Finding the biaxial strain in the (001) plane for a set density in Mg2CdSn5Se8 (Pm)

This entry finds the biaxial strain in the (001) plane at which the density of Mg2CdSn5Se8 (Pm) reaches 5.073 g/cm³, within 0.009 g/cm³. Calculations with rev-vdW-DF2 in VASP supply each value. Runs are possible at 0, +0.8, +1.6 and +2.4 % only.

At 0 %, the first calculation gives 5.196 g/cm³.

So far the result is too high, and stretching a crystal usually lowers its density. The next run therefore uses +0.8 % and yields 5.136 g/cm³.

A linear estimate from the last two runs puts the target near +1.64 %. The run at +1.6 %, the closest setting available, gives 5.079 g/cm³.

With this result inside the tolerance, the search concludes after three runs.